## Screening crystals that contain gallium for a prescribed band gap

Which of 10 crystals that contain gallium has a band gap of 1.12 eV, within 0.10 eV? Candidates are calculated one at a time with r2SCAN+rVV10+SOC in the unnamed plane-wave code.

The candidates and their known mean atomic masses are listed below.

| candidate | mean atomic mass (u) |
|---|---|
| GaInAg2 (P4/mmm) | 100 |
| Ga3InTe4 (P3m1) | 104 |
| AlGa2N3 (Imm2) | 35 |
| Ga3InSe4 (P3m1) | 80 |
| La2GaIn (P4/mmm) | 116 |
| Ga3InS4 (P3m1) | 57 |
| Mg2GaAgS4 (I-42m) | 44 |
| LiMg2GaS4 (I-42m) | 32 |
| Mg2GaAuS4 (I-42m) | 55 |
| YSc2Ga2N5 (Imm2) | 39 |

Earlier results for crystals that contain gallium show that those with a higher mean atomic mass mostly have a smaller band gap. This guides the choice among the candidates.

The first calculation, for La2GaIn, gives 0.00 eV. The result is below the target. A lower mean atomic mass is chosen next: Ga3InSe4, with 80 u, which gives 1.11 eV. The result agrees with the target of 1.12 eV within the tolerance. This crystal is the one looked for.